Screening crystals that contain ruthenium for a target density

The question was which of 8 crystals that contain ruthenium had a density of 9.011 g/cm³, within 0.300 g/cm³. The density was calculated for one candidate at a time with LDA+SOC in VASP 6.6.1. The table below gives the mean atomic mass of every candidate, which was known beforehand.

```
candidate  structure  mean atomic mass (u)
TaRu       CsCl type                   141
AlRu       CsCl type                    64
Ta2RuW       Heusler                   162
TiRu       CsCl type                    74
NbRu       CsCl type                    97
IrRu         WC type                   147
RhRu         WC type                   102
PtRu         WC type                   148
```

Earlier results for crystals that contain ruthenium showed that those with a higher mean atomic mass mostly had a higher density, and this guided the choice of candidates.

For the first candidate, Ta2RuW, the calculation gave a density of 17.100 g/cm³. Since the result was too high, the next candidate was chosen with a lower mean atomic mass. This was TiRu (74 u), which gave 8.946 g/cm³. It was thus the crystal the search had aimed at, and no further candidates were examined.